# Which pressure gives SiGe3O8 (Immm) the wanted mean nearest-neighbour distance

Runs with PET-OMat-S in UPET 0.3.1 determine at which pressure the mean nearest-neighbour distance of SiGe3O8 (Immm) equals 1.8426 Å, within 0.0007 Å. We can run calculations only at 0, 1.5, 3, 4.5 and 6 GPa.

The first run, at 0 GPa, gives 1.8462 Å. The current result is too high, and pressure usually brings the atoms closer together. The next run therefore uses 3 GPa and yields 1.8393 Å.

A straight line through the two latest results meets the target near 1.6 GPa, so the next run uses 1.5 GPa and returns 1.8427 Å. The result matches the target of 1.8426 Å within the tolerance, and the search stops after three runs.